Here we search 8 films that contain sodium for one with an electron affinity of 3.29 eV, accepting a deviation of 0.08 eV. The calculations, made one candidate at a time, use PBE0@PBE in GPAW. It should be mentioned that the crystal structures were taken from an earlier relaxation with r2SCAN. The table below lists the band gap of each candidate, as known from earlier calculations.

| candidate | crystal structure | film | band gap (eV) |
|---|---|---|---|
| Na3BrCl2(110) | I4/mmm | 5.7 Å | 6.740 |
| NaNbO3(11-20) | R3c | 8.2 Å | 5.493 |
| NaNO2(010) | Imm2 | 8.1 Å | 4.538 |
| NaCl(001) | rock salt | 14.0 Å | 7.165 |
| NaSnP(11-20) | P6_3mc | 9.8 Å | 1.223 |
| NaInSe2(11-20) | R-3m | 7.9 Å | 3.315 |
| Na2PtH6(111) | Fm-3m | 12.5 Å | 5.479 |
| NaIO4(001) | I4_1/a | 5.9 Å | 5.395 |

For films that contain sodium, earlier results suggest a simple rule: where the band gap is larger, the electron affinity is mostly smaller. We let this rule guide the search.

To begin with, we calculate NaIO4(001) and find an electron affinity of 4.53 eV. The result lies above the target. We therefore turn to NaCl(001), which has a larger band gap of 7.165 eV, and obtain 0.97 eV. A linear estimate from the last two results suggests a band gap of roughly 6.012 eV. Among those left, NaNbO3(11-20) is the nearest, at 5.493 eV. Its result is 3.24 eV. This crystal therefore meets the target of 3.29 eV, and the search is complete. It took three runs.